## Search for the strain along [0001] under uniaxial stress that gives Ga3AlAs4 (P3m1) a target transverse strain

The question is at which strain along [0001] under uniaxial stress the transverse strain of Ga3AlAs4 (P3m1) reaches 0.177 %, within 0.030 %. Calculations with MACE-MPA-0+D3(BJ) in MACE answer it. Calculations can be performed at -1.5, -0.75, +0.75 and +1.5 % and at no other setting.

The search starts at −1.5 %. The result is 0.359 %.

The last result was too high. It follows from physics that a crystal that is stretched in one direction usually shrinks across it. The search accordingly proceeds to −0.75 %. The run gives 0.177 %.

This value is within the tolerance around the target of 0.177 %. The search is complete after two runs.